At what biaxial strain in the (001) plane does GeSnO4 (Pnc2) reach a minimum direct gap of 1.83 eV, within 0.05 eV? I addressed this with a series of r2SCAN calculations in VASP 6.6.1. Calculations can be carried out only at the following settings: -3, -1.5, 0, +1.5 and +3 %.

My first run used 0 % and gave a value of 2.17 eV.

With the result above the target and no direction yet known, I tried -1.5 % next, which gave 2.40 eV.

This step went the wrong way, so the next run used +1.5 %, on the opposite side. It gave 1.84 eV.

With this value inside the tolerance, I stopped the search after three runs in total.